**Screening crystals that contain carbon by longitudinal speed of sound**

Search among 11 crystals that contain carbon for a longitudinal speed of sound of 10.056 km/s within 0.200 km/s, calculating one candidate at a time with PET-OMAD-S in UPET.

Mean atomic mass, already known, for each candidate:

| candidate | structure | mean atomic mass (u) |
|---|---|---|
| LaNi2B2C | I4/mmm | 48 |
| Hf3TiCN3 | P4mm | 80 |
| NbW2CN2 | P3m1 | 83 |
| Ta3VC2N2 | P3m1 | 81 |
| Ta5NbC6 | P-3m1 | 89 |
| Si5GeSnC5 | R3 | 33 |
| Ti4Ta2NbMoC8 | Pm | 52 |
| AlB12C2 | R-3m | 12 |
| Ta3NbC4 | Pm-3m | 85 |
| TaVCN | P31m | 64 |
| CO2 | I-42d | 15 |

The choice is guided by earlier results for crystals that contain carbon: where the mean atomic mass is higher, the longitudinal speed of sound is mostly lower.

Ta3VC2N2 first: 6.396 km/s. The result is too low, so Si5GeSnC5 follows, its mean atomic mass lower at 33 u. Result 8.619 km/s. The value lies below the target, and a candidate with a lower mean atomic mass is taken: CO2 (15 u), which gives 9.931 km/s. This crystal lies within tolerance of the target, and the search is complete.